Identifying a crystal among crystals of space group C2/m that contain germanium with a required formation energy

Which of 11 crystals of space group C2/m that contain germanium has a formation energy of -0.66 eV/atom, within 0.03 eV/atom? The formation energy is calculated for one candidate at a time with PBEsol in GPAW 26.7.0.

The table below lists the volume per atom of each candidate, taken from previous calculations.

| candidate | volume per atom (Å³) |
|---|---|
| GeSn3 | 24.69 |
| Ge2SeS | 20.20 |
| Ge3SnTe4 | 26.89 |
| CaZrNi4Ge4 | 15.20 |
| Si2GePbO8 | 9.68 |
| Ge3SnS4 | 20.14 |
| Ge3Sb2Te3Se3 | 26.26 |
| Ga3Ge | 18.22 |
| Ge3SnSe4 | 22.63 |
| Zr2SiGe | 18.08 |
| NbReGe4 | 15.14 |

In earlier results for crystals of space group C2/m that contain germanium, the volume per atom and the formation energy mostly rise together, so that a larger volume per atom tends to accompany a higher formation energy. This informs the choice of candidate. Ge3SnS4 is calculated first. Its formation energy is -0.33 eV/atom. Since the value exceeds the target, the next candidate has a smaller volume per atom. This is Zr2SiGe (18.08 Å³), which yields -0.67 eV/atom. Since the value is sufficiently close to the target of -0.66 eV/atom, this is the crystal that was being looked for. The search required two runs.